### Search over pressure for a chosen density in ZrTiO4 (P-4m2)

Question: at which pressure does the density of ZrTiO4 (P-4m2) reach 5.306 g/cm³, within 0.010 g/cm³? Answered by calculations with PBE in VASP 6.6.1. Only the following settings are open for runs: 0, 2, 4 and 6 GPa.

The first calculation, at 0 GPa, yields 5.173 g/cm³.

With the value too low, 4 GPa is taken next, since pressure raises the density. Obtained: 5.307 g/cm³. That meets the target 5.306 g/cm³ within tolerance. Search stopped after two runs.